The question was which of 15 films that contain phosphorus has an electron affinity of 4.165 eV, within 0.060 eV. The electron affinity was calculated with WC in SIESTA, for one candidate at a time. All structures used here had first been relaxed with PBE.

The table below gives the band gap for each candidate, as obtained in earlier calculations.

| candidate | crystal structure | film | band gap (eV) |
|---|---|---|---|
| Ga2AsP(11-20) | R3m | 8.0 Å | 1.2 |
| Al2In3As2P3(11-20) | R3m | 6.2 Å | 0.6 |
| ZnGeAsP(11-20) | R3m | 8.0 Å | 0.2 |
| In6Sb3AsP2(10-10) | P31m | 6.7 Å | 0.8 |
| Al2Ga3P5(11-20) | R3m | 5.8 Å | 0.5 |
| Bi4PClO4(010) | C2/m | 3.9 Å | 1.1 |
| AlGa2P3(11-20) | P3m1 | 5.8 Å | 0.5 |
| GaAlP2(11-20) | R3m | 9.7 Å | 1.0 |
| GaBP2(11-20) | P3m1 | 8.8 Å | 0.6 |
| Al2Ga2AsP3(010) | Cm | 3.9 Å | 2.0 |
| VPO4(100) | I-4 | 5.2 Å | 0.7 |
| AlGaInP3(010) | Cm | 8.0 Å | 1.4 |
| AlP(110) | zinc blende | 17.5 Å | 1.0 |
| In5As2P3(100) | I-4m2 | 4.3 Å | 1.6 |
| In2SbP(11-20) | P3m1 | 6.7 Å | 0.7 |

For films that contain phosphorus, a larger band gap has been found in earlier results to go mostly with a smaller electron affinity. The choice was guided by this.

The search was started with Bi4PClO4(010), which gave 3.441 eV. To bring the result up, Al2Ga3P5(11-20) was taken next, as its band gap of 0.5 eV is smaller. It gave 4.960 eV. By a linear estimate through the last two results, the target lies at a band gap of about 0.8 eV. Among the remaining candidates, In6Sb3AsP2(10-10) is closest, at 0.8 eV, and gave 4.202 eV. This lies within the tolerance, and the search was stopped after three runs, with this crystal as the result.